Which pressure sets the density of La2Al6AuPt (Cm) to a given value

Question: at what pressure does the density of La2Al6AuPt (Cm) reach 6.91 g/cm³, within 0.01 g/cm³? I answered this with PBEsol calculations in Quantum ESPRESSO. Only 0, 1, 2 and 4 GPa can be run, and nothing in between.

At 0 GPa the result is 6.83 g/cm³. Current result: too low. Pressure raises the density, so the correction points one way, and 2 GPa is the next run. It gives 6.97 g/cm³.

A straight line through the last two runs hits the target at about 1.1 GPa. The nearest available setting is 1 GPa, which gives 6.91 g/cm³. That is within the tolerance of the target, so the search stops here after three runs.